Which pressure gives Sr2TiSnO6 (P4/mmm) the wanted band gap

The goal is the pressure at which Sr2TiSnO6 (P4/mmm) has a band gap of 2.021 eV, to within 0.005 eV. Runs use PBEsol in Quantum ESPRESSO. Runs are only possible at the settings 0, 2, 4 and 8 GPa.

Starting at 0 GPa, the result is 1.926 eV. 2 GPa is tried next and gives 1.951 eV. It was the only direction left, because the first run used an extreme setting and its value was too low. A straight line through the last two runs reaches the target at about 7.6 GPa. The nearest available setting is 8 GPa, which gives 2.018 eV. The run at 8 GPa gives 2.018 eV, which meets the target of 2.021 eV. In total this needed three runs.